The aim of this part was to find the biaxial strain in the (001) plane at which the strain normal to the plane of LaScTa2O8 (Cm) reached 0.95 %, within 0.09 %. To answer this, calculations were run with PBEsol in the unnamed code. Runs were possible only at the settings -1.5, -0.75, +0.75 and +1.5 %, so the calculations were limited to these values.

The search began at -0.75 %, with a result of 0.49 %. At this point the value was too low. From physics, a crystal that is stretched in a plane usually gets thinner across it. Following this, -1.5 % was run next and gave 1.01 %. This was within the tolerance of the target, so the search ended. By interpolating between the runs, I estimated that exactly 0.95 % would be reached at about -1.413 %.